Among 8 sheets that contain zinc, the search looks for an energy above the bulk of 0.561 J/m², allowing 0.007 J/m². Each candidate is calculated separately with SevenNet-l3i5+D3(BJ) in SevenNet.

Each candidate has a layer spacing from earlier calculations. These are listed below.

| candidate | form | layer spacing (Å) |
|---|---|---|
| ZnSn5O6 | 2 layers | 4.784 |
| ZnI2O6 | 2 layers | 4.623 |
| ZnCd3Se4 | 5 layers | 4.724 |
| Zn2PBr | 2 layers | 6.939 |
| ZnSnSe2 | 2 layers | 7.766 |
| ZnSn3O4 | 2 layers | 4.768 |
| Zn2PI | 2 layers | 7.088 |
| MgZnH4O4 | 2 layers | 4.582 |

The choice of the next candidate follows a trend from earlier results for sheets that contain zinc: where the layer spacing is larger, the energy above the bulk is mostly lower.

First, ZnSn3O4 is calculated. Result: 0.407 J/m².

Below target, so the next candidate is MgZnH4O4, with a smaller layer spacing of 4.582 Å. It gives 0.565 J/m².

This matches 0.561 J/m² within the tolerance. The search ends here.